Goal: among 11 crystals that contain nitrogen, find one whose maximum zone-centre phonon frequency without LO shift is 636.3 cm⁻¹ within 20.0 cm⁻¹. Calculations use PBEsol in the unnamed plane-wave code, one crystal at a time. Here is the mean nearest-neighbour distance of each candidate, taken from earlier calculations.

| candidate | mean nearest-neighbour distance (Å) |
|---|---|
| TaCr3CN3 (P3m1) | 2.04 |
| In5AsP3N (R3m) | 2.44 |
| HfTa3CN3 (Pm-3m) | 2.21 |
| GaIn3Sb3N (Pmm2) | 2.54 |
| ZrMo3N4 (C2/m) | 2.09 |
| ZrHf3CN3 (Amm2) | 2.26 |
| Ca6SnBiN2 (Fm-3m) | 2.62 |
| YAlN2 (C2/m) | 2.05 |
| ZrSi2N4 (R3m) | 1.86 |
| Al5Ga3N8 (Pm) | 1.90 |
| LaHfN2 (R-3m) | 2.34 |

Earlier results for crystals that contain nitrogen show that a larger mean nearest-neighbour distance mostly goes with a lower maximum zone-centre phonon frequency without LO shift. This guides the choice. We calculate In5AsP3N first and get 495.0 cm⁻¹. Below target. HfTa3CN3 has a smaller mean nearest-neighbour distance, 2.21 Å, and gives 589.4 cm⁻¹. A straight line through the last two results puts the target at a mean nearest-neighbour distance of about 2.10 Å. Of the remaining crystals, ZrMo3N4 comes nearest (2.09 Å). It gives 649.7 cm⁻¹. This crystal fits, and the search is done after three runs.